The task is to find the strain along [0001] under uniaxial stress that gives SiGe3 (P-6m2) a maximum zone-centre phonon frequency without LO shift of 459.0 cm⁻¹. The result may differ from the target by 1.0 cm⁻¹. Each run uses PBEsol in GPAW. The only settings that can be computed are -2, -1, 0, +1 and +2 %.

The search starts at 0 %. The result is 452.9 cm⁻¹.

The first value lies below the target. One run cannot tell which way to move. A second run at -1 % gives 459.3 cm⁻¹. The result falls inside the tolerance. The search is complete.